For Al4Ga4AsN7 (Pm), the strain along [100] under uniaxial stress was sought at which the transverse strain equalled -0.184 % to within 0.040 %. The transverse strain was calculated with PBE using VASP. No settings other than -1.6, -0.8, +0.8 and +1.6 % could be used for the runs.

A first calculation was carried out at -0.8 % and gave 0.201 %. The current value was too high, and because a crystal that is stretched in one direction usually shrinks across it, the search turned to the side this implied. At +0.8 % the result was -0.189 %. The value was within the tolerance, so the search concluded after two runs.